**A target ionisation energy among films with (100) faces that contain oxygen**

Calculations with PBE in VASP 6.6.1 are run on 12 films with (100) faces that contain oxygen in turn. The aim is an ionisation energy of 4.263 eV. The tolerance is 0.100 eV.

Earlier calculations provide the starting data. The table lists the band gap for each candidate.

| candidate | crystal structure | film | band gap (eV) |
|---|---|---|---|
| MgPbO2(100) | P4/nmm | 9.6 Å | 1.385 |
| CaMnO3(100) | Pnma | 5.4 Å | 0.907 |
| Sr2NiMoO6(100) | I4/m | 5.6 Å | 0.657 |
| InHO2(100) | Pmn2_1 | 16.7 Å | 1.525 |
| MgZn3Cd2O6(100) | C2 | 10.1 Å | 1.024 |
| SiO2(100) | P4_2/mnm | 10.6 Å | 4.553 |
| HfGeO4(100) | I-4m2 | 5.8 Å | 2.401 |
| SiGeO4(100) | Cmmm | 9.2 Å | 2.315 |
| Mg2SnO4(100) | Pbam | 13.0 Å | 1.650 |
| Sr2PdO3(100) | Immm | 3.6 Å | 0.394 |
| LuInO3(100) | C2/m | 5.8 Å | 2.233 |
| ZrHfO4(100) | Pmmn | 3.6 Å | 3.685 |

The choice of candidates is guided by earlier results for films with (100) faces that contain oxygen. In these, the ionisation energy is mostly higher when the band gap is larger. The search starts with SiGeO4(100). The result is 7.773 eV. The target is lower than this result. The next choice is Sr2PdO3(100), whose band gap is smaller, at 0.394 eV. It gives 1.654 eV. Fitting a straight line to the last two results gives a band gap of about 1.213 eV. Of the candidates left, MgPbO2(100) is closest, with 1.385 eV. It yields 4.955 eV. From the two latest results, a linear estimate puts the target at a band gap of 1.177 eV. The next candidate is MgZn3Cd2O6(100), whose band gap is 1.024 eV. The calculation gives 5.715 eV. For MgZn3Cd2O6(100), the value went the wrong way. The band gap alone does not determine the result. The search goes on. Since the value is too high, the next crystal needs a smaller band gap. Sr2NiMoO6(100) has a band gap of 0.657 eV. Its calculated value is 4.237 eV. This is the crystal the search was looking for. It was found after five runs.